### Dependence of the density of Ta2Co11NiMo2 (Amm2) on the biaxial strain in the (001) plane and choice of a working point

For Ta2Co11NiMo2 (Amm2), the biaxial strain in the (001) plane is to be found at which the density comes to 11.30 g/cm³ ± 0.01 g/cm³. Each setting is calculated with MACE-MPA-0 in MACE 0.3.16. Calculations are available only at the following settings: -2.25, -1.5, -0.75 and 0 %.

Starting at -0.75 %, the result is 11.10 g/cm³.

The present result is too low, and stretching a crystal usually lowers its density. This points to -2.25 % as the next setting. There the value comes out at 11.30 g/cm³.

This value satisfies the tolerance, so the protocol stops at this point.